The search is for a crystal among 14 aluminium vacancies whose defect formation energy is 8.93 eV within 0.30 eV. Calculations with PBEsol in VASP are done for one candidate at a time. Values of outward shift of the neighbours known from earlier calculations are listed below for each candidate:

```
candidate	crystal structure	defect	mean outward shift of neighbours (Å)
ScAl3In2N6	P3m1	Al vacancy (site 1 of 3), cell of 35 atoms	0.3
TaAl10Cu	R-3	Al vacancy (next to 9 Al and 3 Cu), cell of 35 atoms	0.0
Al9CuAg2	P4/mmm	Al vacancy (site 3 of 4), cell of 23 atoms	-0.1
Al4CoIr	P4/mmm	Al vacancy, cell of 23 atoms	-0.1
Al2InN3	P3m1	Al vacancy (site 4 of 4), cell of 47 atoms	0.2
TiTaAl6	P4/mmm	Al vacancy (next to 8 Al and 4 Ta), cell of 31 atoms	0.0
TiAl8Cu2Rh	P422	Al vacancy, cell of 23 atoms	-0.4
AlGaIn2N4	I-4	Al vacancy, cell of 31 atoms	0.3
Al2Ga3InP6	R3	Al vacancy (site 1 of 2), cell of 23 atoms	-0.2
AlPt	P2_13	Al vacancy, cell of 31 atoms	0.0
Al7Cu	C2/m	Al vacancy (site 2 of 4), cell of 31 atoms	0.0
Al4Ga2As5P	Cm	Al vacancy (site 4 of 4), cell of 35 atoms	-0.2
Al2CuO4	Imma	Al vacancy (4-fold site), cell of 27 atoms	0.2
AlCl3	–	Al vacancy, sheet, cell of 31 atoms	0.0
```

For aluminium vacancies, earlier results show that a larger outward shift of the neighbours mostly goes with a higher defect formation energy. This was used to guide the choice.

Starting with the Al vacancy in Al7Cu, a value of 0.73 eV is found. The value is too low. A candidate with a larger outward shift of the neighbours, the Al vacancy in ScAl3In2N6 at 0.3 Å, was calculated next and yields 8.90 eV. This crystal meets the tolerance and is the one that was looked for.